Problem: find the biaxial strain in the (010) plane for which the density of AlPO4 (P2_1) is 2.176 g/cm³, within 0.010 g/cm³. Method: calculations with MACE-MPA-0, carried out in MACE 0.3.16. The available settings are -3, -1.5, 0, +1.5 and +3 %, and no other values can be run.

The first run, at −1.5 %, gives 2.121 g/cm³.

The value so far is too low. Since stretching a crystal usually lowers its density, the next setting to try is −3 %, which gives 2.181 g/cm³.

That result is close enough to 2.176 g/cm³, and the search stops after two runs.

Interpolated between the runs, the value would equal 2.176 g/cm³ at about −2.88 %.